Using PBEsol in Quantum ESPRESSO, we searched for the strain along [001] under uniaxial stress at which MgZn2O3 (I-4m2) has an elastic constant C33 of 164.0 GPa, within 1.0 GPa. Only 0, +1.5, +3 and +4.5 % are available as settings for the runs.

The run at 0 % gives 155.9 GPa. Since the first run used an extreme setting and came out too low, the search could only continue in one direction. +3 % was next and gave 171.3 GPa. A straight line through the last two runs points to about +1.6 %. The run at +1.5 %, the nearest setting, gives 163.6 GPa. The search stops here, since the result matches 164.0 GPa within the tolerance.

We list the runs in the table below. They appear in the order in which they were made.

| strain (%) | C33 (GPa) |
|---|---|
| 0 | 155.9 |
| 3 | 171.3 |
| 1.5 | 163.6 |